Searching crystals that contain tin for a target band gap

To find a crystal with a band gap of 0.33 eV (tolerance 0.08 eV) among 13 crystals that contain tin, we calculated candidates individually with LDA in GPAW. The crystal structures used here had previously been relaxed with r2SCAN.

Each candidate's mean atomic mass, known in advance, appears in the table below.

| candidate | structure | mean atomic mass (u) |
|---|---|---|
| BaSn2PbO6 | Pmm2 | 67.8 |
| Sn2OF5 | C2/m | 43.6 |
| Sn2Pb3S5 | C2/m | 101.9 |
| Cu4AgSn | C2 | 80.1 |
| Ta4GeSnC4 | P3m1 | 96.3 |
| GeSnN2 | I-42d | 54.8 |
| SnPb2Te2Se | P-3m1 | 144.5 |
| Si4Ge5Sn | I-4 | 59.4 |
| Li2SnO3 | Cmc2_1 | 30.1 |
| ZrSnPb2O6 | Imm2 | 72.0 |
| ZnGa2SnN4 | Pm | 47.4 |
| KSnP | P6_3/mmc | 62.9 |
| SnSiO4 | Cmmm | 35.1 |

Among crystals that contain tin, a higher mean atomic mass has mostly gone with a smaller band gap in earlier results. The search was guided by this relation. With ZrSnPb2O6 as the first candidate, the band gap is 2.67 eV. Next, SnPb2Te2Se was chosen for its higher mean atomic mass of 144.5 u, since the previous value was too high. It yields 0.27 eV. This crystal is therefore the one sought, and the search ended after two runs.